This memo tracks a search through 10 films that contain chlorine for an ionisation energy of 6.14 eV, within 0.10 eV. Each candidate is run separately with PBE in VASP. We did not relax the structures in this step. That had already been done with PBEsol.

Earlier calculations give the following band gap for each candidate.

| candidate | crystal structure | film | band gap (eV) |
|---|---|---|---|
| Na3Ag2Cl5(001) | – | 14 Å, Ag at the surface | 1.7 |
| Li3Al3Cl2F10(110) | – | 9 Å, Cl at the surface | 5.4 |
| Sb2PClO(100) | P4/nmm | 7.8 Å | 0.5 |
| Na3Li2Cl5(001) | – | 14 Å, Li at the surface | 5.0 |
| Cd2AsCl(11-20) | R3m | 8.8 Å | 0.9 |
| RbGeCl3(100) | P2_1/m | 21.9 Å | 3.7 |
| NaCl(001) | – | 14 Å, Na at the surface | 5.1 |
| Cd4BiPCl2(11-20) | – | 9 Å, Bi at the surface | 0.7 |
| Hg2P3Cl(001) | C2/c | 11.2 Å | 0.3 |
| Li4PCl(11-20) | R-3m | 6.3 Å | 1.2 |

Among films that contain chlorine, those with a larger band gap mostly have a higher ionisation energy as well, judging by earlier results. That shapes which candidate we try.

We start with Li3Al3Cl2F10(110). Its ionisation energy is 8.16 eV. The result is above target, so a smaller band gap is called for. Na3Ag2Cl5(001) has 1.7 eV and comes out at 5.77 eV. We fell short, so the next pick has a larger band gap. That is RbGeCl3(100), with 3.7 eV, giving 5.78 eV. Below target, so on to Na3Li2Cl5(001), where the band gap is larger (5.0 eV). It gives 7.16 eV. Closing note on this search. The results so far, read together with the guiding rule, put the band gap of the wanted crystal between 3.7 eV and 5.0 eV. Among the candidates not yet tried, none has a band gap in that range. Nearest so far: 5.78 eV, for RbGeCl3(100).